The target is a lattice parameter a of 5.674 Å for Li2S (antifluorite), with a tolerance of 0.080 Å. The setting varied is the share of Li replaced by K. Each run uses PBEsol in Quantum ESPRESSO 7.5. Calculations are available only at 0, 37.5, 50, 87.5 and 100 %.

At 50 %, the first run gives 6.720 Å.

The result is too high. A single run cannot show the direction. The next run is at 100 %, and it gives 7.310 Å.

The direction was wrong. The next setting is 37.5 %, on the opposite side. It yields 6.458 Å.

The last step brought the value closer but not close enough. The search continues to 0 %. The result is 5.655 Å.

The tolerance is met. The search took four runs in total.

An exact value of 5.674 Å corresponds to about 0.9 %, by interpolation between the runs.